Target: a density of 7.281 g/cm³ for ZrN (rock salt), to within 0.005 g/cm³, by varying the strain along [001] under uniaxial stress. Calculations were done with PBE in Quantum ESPRESSO. Calculations can only be run at the following settings: -2.4, -1.6, -0.8 and 0 %.

The first run, at 0 %, gives 7.210 g/cm³.

Stretching a crystal usually lowers its density, as is well established. With the value too low, the search moves to −1.6 % and obtains 7.283 g/cm³. This is close enough to 7.281 g/cm³, and the search ends after two runs.